The aim is to find the share of Ge replaced by Si at which the entropy at 298 K of Ge (diamond) reaches 22.6 J/(K·mol of atoms), to within 0.9 J/(K·mol of atoms). The entropy at 298 K is calculated with PBEsol in Quantum ESPRESSO. Calculations are available only at the following settings: 0, 12.5, 50, 87.5 and 100 %.

A first calculation at 12.5 % gives 30.5 J/(K·mol of atoms). Too high so far. To find out which way to move, a second run is made at 87.5 %, and it yields 21.0 J/(K·mol of atoms). With the target bracketed by 12.5 % and 87.5 %, the next setting is 50 %, which lies between them. The value there is 25.6 J/(K·mol of atoms). The search ends without a suitable setting. The target of 22.6 J/(K·mol of atoms) lies between the results for the adjacent settings 50 % and 87.5 %, yet both fall outside the tolerance. The closer of the two is 87.5 %, with 21.0 J/(K·mol of atoms). A straight line between them reaches the target at roughly 74 %.